## The mean nearest-neighbour distance of crystals of four elements and the choice of a candidate

The aim is to find, among 8 crystals of four elements, one with a mean nearest-neighbour distance of 1.52 Å within 0.03 Å. Candidates are calculated one at a time with PET-OMat-S in UPET.

For all candidates the mean atomic mass is known in advance, as listed here.

| candidate | structure | mean atomic mass (u) |
|---|---|---|
| Cu2GePbSe4 | I-4 | 90.4 |
| ZnAlAuO4 | R3m | 50.5 |
| SiGe5SnC5 | Pm | 47.5 |
| CoNi5Ir2Si8 | Pm | 60.1 |
| La4Al3FeO12 | Im-3m | 44.2 |
| LaFe3B4O12 | R32 | 27.1 |
| ZrTiSi2Ge2 | F222 | 56.8 |
| InCuAu2Sn4 | P2/m | 130.9 |

Among crystals of four elements, a higher mean atomic mass has in earlier results mostly gone with a larger mean nearest-neighbour distance. The search makes use of this.

For the first candidate, Cu2GePbSe4, the mean nearest-neighbour distance is found to be 2.52 Å. The result exceeds the target, so the search turns to a lower mean atomic mass. With LaFe3B4O12, whose mean atomic mass is 27.1 u, the value is 1.53 Å. This crystal is the one sought, and the search ends here.